Searching crystals of three elements for a given refractive index

I look among 12 crystals of three elements for one with a refractive index of 1.987, within 0.030. Each candidate is calculated separately with PBEsol in VASP.

The table below lists the minimum direct gap of each candidate, taken from earlier calculations.

```json
[
  {"candidate": "LuYO3", "structure": "P2_1/m", "minimum direct gap (eV)": 4.4},
  {"candidate": "ZrSi3O8", "structure": "Fmm2", "minimum direct gap (eV)": 5.0},
  {"candidate": "K2PtF6", "structure": "P-3m1", "minimum direct gap (eV)": 2.5},
  {"candidate": "AlHO2", "structure": "Pmn2_1", "minimum direct gap (eV)": 6.0},
  {"candidate": "TiSi3C4", "structure": "Amm2", "minimum direct gap (eV)": 1.6},
  {"candidate": "ZrGeO4", "structure": "Pc", "minimum direct gap (eV)": 3.5},
  {"candidate": "SrCaF4", "structure": "R-3m", "minimum direct gap (eV)": 7.0},
  {"candidate": "MgBeC4", "structure": "Cmmm", "minimum direct gap (eV)": 2.4},
  {"candidate": "NaAgBr2", "structure": "R-3m", "minimum direct gap (eV)": 2.1},
  {"candidate": "LiAsO3", "structure": "R-3", "minimum direct gap (eV)": 3.9},
  {"candidate": "LiAlS2", "structure": "P6_3/mmc", "minimum direct gap (eV)": 2.3},
  {"candidate": "Na2ZnSe2", "structure": "Ibam", "minimum direct gap (eV)": 1.8}
]
```

Earlier results for crystals of three elements show that those with a larger minimum direct gap mostly have a lower refractive index. I use this to choose the next candidate.

For LiAlS2, the first candidate, I get a refractive index of 2.266. This is too high, so I take a crystal with a larger minimum direct gap next: ZrGeO4, whose minimum direct gap is 3.5 eV. It gives 2.228. The result is above the target. I therefore choose LuYO3, with a larger minimum direct gap of 4.4 eV, and get 2.107. The last two results, joined by a straight line, point to a minimum direct gap of about 5.3 eV. I pick ZrSi3O8, the nearest remaining candidate with 5.0 eV, which gives 1.475. After four runs, I have not found the crystal I am looking for. The results so far and the rule that guided the search put its minimum direct gap between 4.4 eV and 5.0 eV, but none of the candidates I have not yet tried falls in that range. The closest result was for LuYO3, at 2.107.